Calculations with r2SCAN in VASP 6.6.1 are used to find the share of Ga replaced by In at which Ga2S3 (Cc) has a mean nearest-neighbour distance of 2.4653 Å, to within 0.0100 Å. Calculations are available for 0, 25, 50, 75 and 100 % only.

A first run at 75 % gives 2.3456 Å. With the value too low and only one run available, the direction is unknown. A second run is therefore made at 50 %, giving 2.2891 Å. The direction was wrong, so the setting is changed to 100 %, on the opposite side. At 100 %, 2.4610 Å is obtained. This is within the tolerance, and the search is ended.